## Setting the density of KYMgN2 (P-4m2) by pressure

The question is at which pressure the density of KYMgN2 (P-4m2) reaches 2.98 g/cm³, within 0.01 g/cm³. I answered it with PBEsol calculations in Quantum ESPRESSO. I can only run it at 0, 1, 2, 3 and 4 GPa.

Starting at 0 GPa, I got 2.83 g/cm³. The current value is too low. The relevant fact here is that pressure raises the density. Following it, the next setting is 1 GPa. That run gives 2.90 g/cm³.

From the last two runs, a linear estimate gives about 2.1 GPa. The closest available choice is 2 GPa. The result there is 2.97 g/cm³. This one is within the tolerance. The search is finished.